Out of 11 crystals that contain arsenic, we want the one with a minimum direct gap of 1.05 eV within 0.04 eV. The minimum direct gap comes from vdW-DF-cx calculations in SIESTA 5.4.2, done candidate by candidate.

From earlier calculations we already know the volume per atom of every candidate. Here they are:

| candidate | structure | volume per atom (Å³) |
|---|---|---|
| Mg4ZnCdAs4 | Pm | 21.2 |
| GaAs | zinc blende | 23.6 |
| AlGa2As3 | I-4m2 | 23.6 |
| AlInSbAs | Pmm2 | 29.1 |
| In6AsP5 | R3 | 26.6 |
| Ga6AsP5 | R3 | 21.3 |
| Cd2Ge2AsP3 | C2 | 23.4 |
| Tl3AsS3 | R3m | 26.0 |
| ScPdAs | half-Heusler | 18.9 |
| GaAsP2S6 | R3 | 22.0 |
| Al6AsP5 | R3 | 21.4 |

For crystals that contain arsenic, earlier results show a minimum direct gap that is mostly smaller where the volume per atom is larger. We let this guide which candidate to try.

First up is AlGa2As3, with a result of 0.72 eV. Below target, so we go to GaAsP2S6, whose volume per atom is smaller at 22.0 Å³. Result: 1.07 eV. This is within the tolerance, so the search ends with this crystal after two runs.